**Screening crystals that contain aluminium for a target formation energy**

We ask which of 10 crystals that contain aluminium has a formation energy of −2.77 eV/atom, within 0.04 eV/atom, and calculate the formation energy one candidate at a time with PBEsol in VASP 6.6.1.

The table below lists the volume per atom of every candidate from earlier calculations.

| candidate | volume per atom (Å³) |
|---|---|
| AlCo2AuO4 (C2/m) | 10.3 |
| Sc4AlBN6 (P3m1) | 12.3 |
| Al4Ga2AsN5 (Cm) | 12.2 |
| Sc2AlGaN4 (I-4) | 12.5 |
| MnAlAu2 (Heusler) | 15.6 |
| Al4CuIr (Cmmm) | 16.5 |
| Nb4Al2CN (P-3m1) | 14.1 |
| YAl2Ga3N6 (P3m1) | 12.0 |
| Lu2AlFeO6 (I4/m) | 10.2 |
| AlIn2Sb2As (Imm2) | 30.4 |

Earlier results for crystals that contain aluminium show that those with a larger volume per atom mostly have a higher formation energy. This guides the choice of candidates.

For Sc2AlGaN4, the first candidate, we obtain a formation energy of −1.32 eV/atom. Too high. The next candidate, Lu2AlFeO6, has a smaller volume per atom (10.2 Å³) and yields −2.76 eV/atom. This crystal is the one the search looks for, so it ends here.